At what share of In replaced by Sc does the mean nearest-neighbour distance of InCuO2 (R-3m) come to 1.8946 Å, within 0.0010 Å? Calculations with PBEsol in the unnamed code answer this. The available settings are limited to 0, 33.3, 66.7 and 100 %.

Starting at 33.3 %, the result is 1.9024 Å. Too high so far. To see which way the value moves, we make a second run at 100 %, which gives 1.8856 Å. A linear estimate from the last two runs points to about 64 %. The nearest setting we can use is 66.7 %, and it gives 1.8942 Å. This is close enough to the target, and no further runs are needed.